For BiSe (P-3m1), we seek the biaxial strain in the (0001) plane giving a density of 8.54 g/cm³, with a tolerance of 0.01 g/cm³, from LDA calculations carried out in VASP 6.6.1. Calculations are available only at -2.4, -1.6, -0.8 and 0 %.

The first run, at 0 %, gives 8.48 g/cm³.

It is known that stretching a crystal usually lowers its density. As the result was too low, the search moved to -0.8 % and obtained 8.53 g/cm³. The value of 8.53 g/cm³ at -0.8 % meets the target. In total, two runs were needed.